What shear strain between [110] and [001] brings the minimum direct gap of BaSrHf2O6 (P4/mmm) to 4.223 eV? We accept anything within 0.010 eV and find it with SCAN calculations in VASP. The geometry of each crystal comes from an earlier relaxation with r2SCAN. The list of possible settings is short: 0, +1.2, +2.4 and +3.6 %. Nothing outside that list can be run.

We begin at 0 %, which gives 4.441 eV.

Starting at the edge of the available settings gave a value above what we want. Nothing lies past that edge, so the search can only continue inward, with +2.4 %. That run gives 4.298 eV.

Putting a straight line through the last two results puts the target at roughly +3.7 %. The closest setting is +3.6 %, and there we get 4.219 eV.

Close enough, so no further runs are needed.